# Dependence of the density of GaInP2 (R3m) on biaxial strain in the (0001) plane

The aim was to find the biaxial strain in the (0001) plane for which the density of GaInP2 (R3m) equals 4.262 g/cm³ within 0.010 g/cm³. All runs used PBE in VASP. Calculations are available only at the following settings: -2, -1, 0, +1 and +2 %.

At −2 %, the calculation gives 4.465 g/cm³. Because stretching a crystal usually lowers its density, a value that is too high indicates on which side the target lies. The next run was therefore made at −1 % and yielded 4.397 g/cm³. Drawing a straight line through the two most recent runs gives an estimate of about +1.0 %. The nearest setting available is +1 %, which yields 4.266 g/cm³. At +1 %, the result of 4.266 g/cm³ lies within the tolerance, and the search ends after three runs.

For reference, all calculations are collected below in the sequence in which they were carried out.

```
strain (%),density (g/cm³)
-2,4.465
-1,4.397
1,4.266
```